For ZrTiO4 (I-4m2), the biaxial strain in the (001) plane is sought at which the in-plane stress equals -3.9 GPa within 0.4 GPa. All runs use PBEsol in SIESTA. Runs exist for -1.6, -0.8, +0.8 and +1.6 % only.

A first calculation at -0.8 % returns -2.2 GPa.

So far the result is too high, and more stretching needs more tensile stress. The search therefore moves to -1.6 %, which gives -4.2 GPa.

With that, the result lies within the tolerance, and the search stops after two runs.